At which biaxial strain in the (100) plane does the minimum direct gap of Ca2GeO4 (I4/mmm) come to 3.65 eV, within 0.02 eV? We determine this with LDA in Quantum ESPRESSO. A relaxation with HSE06 provides the crystal structures used here. The available settings are -0.75, 0, +0.75 and +1.5 %, and no others.

The first run, at +1.5 %, gives 3.54 eV. A first result below the target at the outermost setting leaves only one direction open. The search therefore turns to +0.75 % and finds 3.66 eV. This is close enough to the target of 3.65 eV, which ends the search after two runs.